Among 12 crystals that contain gallium, the aim is to find one whose minimum optical phonon frequency equals 79.02 cm⁻¹ to within 4.00 cm⁻¹. Candidates are calculated one after another with PBEsol in VASP 6.6.1. For each candidate, the volume per atom is known from earlier calculations and is given below.

| candidate | structure | volume per atom (Å³) |
|---|---|---|
| AlGa2BN4 | P-42m | 9.574 |
| Sc5GaN6 | C2/m | 10.936 |
| Al2GaBi3 | Imm2 | 31.925 |
| GaBiSeO6 | P312 | 12.068 |
| AlGaIn3P5 | R3m | 23.280 |
| VGa2 | P6/mmm | 14.131 |
| GaIn5As2N4 | P31m | 18.251 |
| Ga5SbP4 | I-4m2 | 21.595 |
| AlGa2In2P5 | Cm | 22.128 |
| Al2GaSb2As | I-4m2 | 26.844 |
| Ga3InN4 | P-4m2 | 12.309 |
| Ga2Sb2As3P | Pm | 25.614 |

For crystals that contain gallium, earlier results indicate that the volume per atom and the minimum optical phonon frequency mostly move in opposite directions: a larger volume per atom tends to accompany a smaller value of minimum optical phonon frequency. The choice of candidates follows this. First, AlGa2In2P5 is calculated, giving a minimum optical phonon frequency of 59.84 cm⁻¹. Too low a value calls for a smaller volume per atom, so GaIn5As2N4 (18.251 Å³) follows. It gives 55.40 cm⁻¹. With GaIn5As2N4, the result moved away from the target. The volume per atom is therefore not all that counts, and further candidates are needed. Because the result is too low, VGa2 is calculated next. Its volume per atom of 14.131 Å³ is smaller, and it yields 78.75 cm⁻¹. This is the crystal that was looked for, and the search ends.